Task: find the pressure at which the change in volume per atom of LiHfTiBiO6 (F-43m) reaches -4.1 %, within 0.2 %. Calculations with r2SCAN in VASP answer this. The available settings are 3, 6, 9 and 12 GPa, and nothing in between can be run.

A first calculation at 3 GPa returns -1.5 %. Already at an end of the range, the first run gave a value that is too high. That leaves settings on one side only. Next is 9 GPa, which gives -4.2 %. Here the search ends, since the result is within the tolerance.